Which crystal, of 11 crystals that contain tellurium, reaches an effective electron mass of 0.532 mₑ, within 0.010 mₑ? Candidates are calculated singly with LDA in PySCF. Structures had been relaxed with rev-vdW-DF2 before these calculations.

Known values of the band gap, from earlier calculations:

```
candidate          band gap (eV)
W4Te7S (Pm)                0.601
WTe2 (R3m)                 0.864
W3Te5S (Cm)                0.765
W2Te3Se (P-6m2)            0.377
Ge2Sn2TeS3 (Pm)            0.378
Sc2Ge2Te5 (P-3m1)          0.435
W2TeSe3 (P-3m1)            0.666
Ge3SnTe2S2 (Pm)            0.461
Mo4Te3Se4S (Pm)            0.618
Ge7SnTe2Se5S (Pm)          0.457
Ge2Bi3SbTe8 (Pm)           0.409
```

In earlier results for crystals that contain tellurium, band gap and effective electron mass mostly rise together. A candidate with a larger band gap is therefore expected to have a larger effective electron mass. First: Ge7SnTe2Se5S. Result: 0.224 mₑ. Too low. Next comes W3Te5S, with a larger band gap of 0.765 eV. Result: 0.871 mₑ. A linear estimate from the last two results gives a band gap of about 0.604 eV. The closest remaining candidate is W4Te7S, with 0.601 eV. It gives 0.466 mₑ. A straight line through the last two results puts the target at a band gap of about 0.628 eV. Mo4Te3Se4S comes nearest among those left, at 0.618 eV, and gives 0.580 mₑ. The search for 0.532 mₑ ends without a match. Results so far and the search rule point to a band gap between 0.601 eV and 0.618 eV. None of the remaining candidates lies there. Of all four runs, the one for Mo4Te3Se4S came closest, at 0.580 mₑ.